Selecting from crystals of space group C2 by band gap

The target is a band gap of 1.2 eV, with a tolerance of 0.2 eV. We compute candidates from 17 crystals of space group C2 one after the other, using PBE0@PBE in GPAW. A relaxation with PBEsol precedes these calculations and fixes the structures.

The candidates and their known mean atomic mass are:

<table>
<tr><th>candidate</th><th>mean atomic mass (u)</th></tr>
<tr><td>Zn6TeSe3S2</td><td>68.41</td></tr>
<tr><td>Li4SiCS6</td><td>21.68</td></tr>
<tr><td>Ge2SnO6</td><td>40.00</td></tr>
<tr><td>K2Hg3Si2S8</td><td>66.17</td></tr>
<tr><td>Pb2TeS</td><td>143.51</td></tr>
<tr><td>Al5Ga2As7</td><td>57.06</td></tr>
<tr><td>K2Hg3Pb2S8</td><td>90.06</td></tr>
<tr><td>Si3Ge3N8</td><td>29.59</td></tr>
<tr><td>MgIn2Se2S2</td><td>68.00</td></tr>
<tr><td>LuYSi2O7</td><td>39.28</td></tr>
<tr><td>ZnCd2S3</td><td>64.40</td></tr>
<tr><td>Cd6TeSe3S2</td><td>91.92</td></tr>
<tr><td>KLiTa2O6</td><td>50.39</td></tr>
<tr><td>Zr2HfO6</td><td>50.77</td></tr>
<tr><td>K2Ag2SiGeO6</td><td>40.89</td></tr>
<tr><td>Al2B3N5</td><td>15.64</td></tr>
<tr><td>MgZn4CdO6</td><td>41.19</td></tr>
</table>

Among crystals of space group C2, a higher mean atomic mass has mostly gone together with a smaller band gap in earlier results, and the search makes use of this. The search opens with Li4SiCS6. Its band gap is 2.7 eV. The result lies above the target. We move to a higher mean atomic mass and choose Zr2HfO6 (50.77 u), which yields 6.9 eV. With Zr2HfO6 we move away from the target despite its mean atomic mass. We keep searching. To lower the result, we pick Pb2TeS, whose mean atomic mass is higher at 143.51 u. The calculation gives 1.2 eV. The value meets the target of 1.2 eV within the tolerance, so this crystal is the one we want.